The aim is to find the strain along [1-100] under uniaxial stress at which the volume per atom of Si3GeSnC3 (P3m1) reaches 13.929 Å³, within 0.007 Å³. Calculations with PBEsol in VASP are used to answer this. At settings other than -1, -0.5, 0, +0.5 and +1 %, no runs could be done.

The search begins at 0 %, and the result there is 13.892 Å³.
Up to this point the value was too low. It is known that stretching a crystal usually gives it more volume, so the search moved to +1 % and obtained 13.962 Å³.
A linear estimate from the last two runs puts the target at about +0.53 %, so the next run is at +0.5 %, the nearest setting available. It gives 13.928 Å³.
This meets the target within the tolerance, which ended the search.